This search looks among 11 crystals that contain antimony for a density of 4.380 g/cm³, within 0.200 g/cm³, calculating one candidate at a time with PBEsol in VASP. Each candidate's mean atomic mass is known beforehand and shown in the table below.

| candidate | mean atomic mass (u) |
|---|---|
| SbAs (P2_1/m) | 98.34 |
| Sc2GeSnSb2S8 (C222) | 55.80 |
| Al5Ga2Sb2As5 (R3m) | 63.75 |
| NiAuPdSb (P3m1) | 120.96 |
| InBSbAs (Pmm2) | 80.58 |
| AuSbTe2O8 (P2) | 58.49 |
| ErSb (rock salt) | 144.51 |
| Al2Ga3Sb5 (Imm2) | 87.19 |
| LiSbTe2 (Imma) | 95.97 |
| VMnSb2Br2 (Pm) | 84.87 |
| Cd4Sb2Se (P-6m2) | 110.30 |

Earlier results for crystals that contain antimony show that those with a higher mean atomic mass mostly have a higher density, and this guides the choice.

The search begins with AuSbTe2O8, which gives 6.510 g/cm³. Since the result is too high, Sc2GeSnSb2S8 is chosen for its lower mean atomic mass (55.80 u). It gives 4.198 g/cm³. That value lies within the tolerance, and the search among crystals ends here after two runs.